**Target mean nearest-neighbour distance of TiCoGe (P-62m): determination of the pressure**

Target: a mean nearest-neighbour distance of 2.4337 Å for TiCoGe (P-62m), within 0.0020 Å, set by pressure. Runs use r2SCAN in VASP. Settings other than 0, 2.5, 5 and 10 GPa are not available.

A first run at 0 GPa yields 2.4542 Å.

So far the value is too high, and pressure usually brings the atoms closer together. This points to 5 GPa, which gives 2.4328 Å.

The result is within the tolerance, so the search stops here, after two runs.

Between the runs, interpolation gives 2.4337 Å at about 4.79 GPa.